# Finding a wanted formation energy among crystals that contain magnesium

This section searches 11 crystals that contain magnesium for a crystal with a formation energy of -1.9544 eV/atom, allowing a deviation of 0.0900 eV/atom. Calculations with PBE in VASP are carried out for one candidate after another.

For each candidate, the mean nearest-neighbour distance has already been calculated. These values are given in the table that follows.

```
candidate  structure  mean nearest-neighbour distance (Å)
Mg2Zn5O7         R3m                                1.997
MgCdTeS          R3m                                2.627
LiMg            R-3m                                3.093
ScAlMgO4         R3m                                1.945
Mg3Te2S        I-4m2                                2.659
MgCdS2          P3m1                                2.494
MgZn2       P6_3/mmc                                2.726
MgGeO3        I4/mcm                                1.954
Mg2Ge3O8      P6_3mc                                1.936
MgAl3B8         Pmmm                                1.953
Mg2NbGeO6         R3                                1.955
```

The choice is guided by earlier results for crystals that contain magnesium, in which a larger mean nearest-neighbour distance was mostly accompanied by a higher formation energy. The first calculation is made for Mg2Zn5O7 and yields -1.7784 eV/atom. The value exceeds the target. The next choice is Mg2Ge3O8, which has a smaller mean nearest-neighbour distance of 1.936 Å, and the calculation gives -1.9859 eV/atom. The target is reached with Mg2Ge3O8, at -1.9859 eV/atom. In total, two runs were needed.